Searching over the biaxial strain in the (001) plane to reach a target density for Ta3NiSi4 (Pm)

In this example we wanted to know at which biaxial strain in the (001) plane the density of Ta3NiSi4 (Pm) reached 10.35 g/cm³, within 0.01 g/cm³. We answered this with PBEsol calculations in VASP. We restricted ourselves to -4.5, -3, -1.5 and 0 %, because no calculations could be carried out at any other setting.

The first run, at 0 %, gave 10.30 g/cm³. We were too low at this stage. Since stretching a crystal usually lowers its density, we moved to -1.5 %, on the side that should correct this. That run gave 10.32 g/cm³. The direction was right and the step too small. A run further on, at -3 %, gave 10.35 g/cm³. That was close enough, and the search ended here.

The following table summarizes each run described above, from the first to the last.

```
strain (%),density (g/cm³)
0,10.30
-1.5,10.32
-3,10.35
```